Which of the crystals of two elements meets the mean nearest-neighbour distance requirement

We look for a crystal with a mean nearest-neighbour distance of 2.3509 Å, within 0.0300 Å, among 9 crystals of two elements. Candidates are calculated one at a time with PET-OMat-S+D3(BJ), using UPET.

The table below lists the mean atomic mass of each candidate, which is already known.

```
candidate     structure  mean atomic mass (u)
In2O3              C2/m                    56
Cu2S       antifluorite                    53
Al2O3               R3m                    20
SiO2           P6_3/mmc                    20
Al2Se3            P-3m1                    58
BeS         zinc blende                    21
SiC         zinc blende                    20
NbP              I4_1md                    62
PbO              P4/nmm                   112
```

The selection is guided by a trend seen in earlier results for crystals of two elements: a higher mean atomic mass mostly comes with a larger mean nearest-neighbour distance.

We start with SiC, which gives 1.8815 Å. That is too low. A candidate with a higher mean atomic mass is needed, so NbP (62 u) comes next and gives 2.5185 Å. A linear estimate puts the target at a mean atomic mass of about 51 u. Of the remaining crystals, Cu2S comes closest with 53 u, and its calculation gives 2.3683 Å. This is the crystal the search was looking for.